**A search over biaxial strain in the (001) plane for the wanted density of AlGa2BP4 (Pm)**

Which biaxial strain in the (001) plane brings the density of AlGa2BP4 (Pm) to 3.582 g/cm³? We accept anything within 0.020 g/cm³. To find out, we run RPBE+D3 in GPAW. There are runs at -4.5, -3, -1.5 and 0 %. Those are the only settings we can use.

The search begins at 0 %, which gives 3.395 g/cm³. The value came out too low. What we know is that stretching a crystal usually lowers its density. So -1.5 % is the sensible next step. It gives 3.471 g/cm³. A linear estimate from the last two points puts the target near -3.7 %. We run at -3 %, the closest available setting. That gives 3.547 g/cm³. Still short of the target, though moving the right way. At -4.5 % we get 3.625 g/cm³. The target 3.582 g/cm³ is between two neighbouring settings, -4.5 % and -3 %. Each result is outside the tolerance. The closer of the two is -3 %, which gives 3.547 g/cm³. If we connect the two results with a straight line, it reaches the target at about -3.7 %.